Calculations with r2SCAN+rVV10 in VASP are carried out on 11 films that contain silicon, one at a time, to find one with an ionisation energy of 4.66 eV, within 0.10 eV. All calculations were performed on structures that had been relaxed beforehand with PBEsol.

The following table gives the band gap of each candidate, taken from previous calculations.

```
candidate        crystal structure                     film  band gap (eV)
SiGe(110)              zinc blende          7.8 Å, H-capped          1.444
SiSn(100)                     Ama2          6.3 Å, H-capped          1.546
Si6SnC(11-20)                  R3m                    3.7 Å          0.213
HfSiO4(110)               I4_1/amd                   11.6 Å          5.120
SiO2(0001)                       –   13 Å, O at the surface          4.338
Sr2Ca2SiGe(100)             Pmn2_1                    9.8 Å          0.406
Si7Se2O12(0001)                  –  13 Å, Se at the surface          2.896
SiGeO4(010)                   Cmmm                    9.2 Å          2.570
SiC(10-10)               NiAs type                    5.0 Å          0.252
Si2GeSn(11-20)                 R3m          8.2 Å, H-capped          1.396
SnSiO4(100)                P-42_1m                    4.5 Å          3.256
```

The selection of candidates is guided by earlier results for films that contain silicon, in which a larger band gap mostly goes with a higher ionisation energy. Starting with Sr2Ca2SiGe(100), the result obtained is 3.00 eV. Since the result falls short of the target, the next candidate should have a larger band gap. SiSn(100), at 1.546 eV, is selected and yields 4.93 eV. A linear estimate from the two most recent results puts the target near a band gap of 1.387 eV. The nearest remaining candidate is Si2GeSn(11-20) (1.396 eV), which yields 4.72 eV. With this result the search is complete after three runs. The crystal matches 4.66 eV within the tolerance.